Pressure as a means of setting the density of SrZrAl2O6 (R32)

Using MACE 0.3.16 with MACE-MPA-0, we determine the pressure at which the density of SrZrAl2O6 (R32) comes to 5.52 g/cm³, allowing a tolerance of 0.02 g/cm³. Runs are limited to 0, 4, 8, 12 and 16 GPa, and no intermediate settings are available.

We begin at 0 GPa, which gives 5.18 g/cm³. So far the value is too low. It is known that pressure raises the density. The search therefore moves to 4 GPa, which gives 5.30 g/cm³. Drawing a straight line through the two most recent points gives about 11.3 GPa for the target. The closest setting we can use is 12 GPa, and it yields 5.51 g/cm³. The result is within the tolerance of the target value, so no further runs are needed.